The question was at which biaxial strain in the (010) plane TiSiO4 (C2) would have a density of 2.664 g/cm³, to within 0.009 g/cm³. Calculations with PBEsol in Quantum ESPRESSO 7.5 were used to answer it. For this question, the available settings were -1, 0, +1 and +2 %, and each run used one of these values.

The first run, at 0 %, gave 2.599 g/cm³.

At this point the value was too low. From physics, stretching a crystal usually lowers its density. Following this, -1 % was run next and gave 2.658 g/cm³.

The result was within the tolerance, and the search ended here after two runs.